## Adjusting the share of S replaced by Se to obtain a given volume per atom in Na2Cd3S4 (P-43m)

To find the share of S replaced by Se for which the volume per atom of Na2Cd3S4 (P-43m) is 26.9 Å³ (within 0.2 Å³), I ran a series of PET-OMAD-S calculations in UPET 0.3.1. Only 0, 25, 50, 75 and 100 % can be used as settings.

I started at 50 %, which gives 26.0 Å³. The value is too low. Since one run alone does not indicate the direction, I tried 75 % next and obtained 26.8 Å³. This falls within the tolerance, which ends the search after two runs.